## Screening crystals that contain tellurium by Young's modulus

Target: a Young's modulus of 47 GPa, tolerance 2 GPa, among 10 crystals that contain tellurium. The calculations use PBEsol+D3 in SIESTA and treat one candidate at a time. Earlier calculations give the formation energy of each candidate:

| candidate | structure | formation energy (eV/atom) |
|---|---|---|
| InBiTeSe2 | R3m | -0.3813 |
| As2Te2Se | R-3m | -0.0796 |
| Ga2TeSe | R3m | -0.4241 |
| Al2TeSe | R3m | -0.4659 |
| Zn2TeSe | Pmn2_1 | -0.3596 |
| Mg2TeSe | Pmn2_1 | -1.0071 |
| Ga4TeSe2S | P3m1 | -0.5278 |
| P2Te2Se | R-3m | 0.0501 |
| In2TeSe | R3m | -0.3930 |
| Mg3Te2S | I-4m2 | -1.0205 |

Among crystals that contain tellurium, earlier results show that a higher formation energy mostly goes with a higher Young's modulus. This guides the choice. The first calculation treats Mg3Te2S and yields 35 GPa. The value is too low. Next comes Mg2TeSe, with a higher formation energy of -1.0071 eV/atom, and it gives 34 GPa. Contrary to the guide, the result for Mg2TeSe drifts from the target. The formation energy is only part of the picture. Since the value is too low, we choose Al2TeSe, whose formation energy is higher at -0.4659 eV/atom. Its result is 46 GPa. This is the crystal sought. The search takes three runs in all.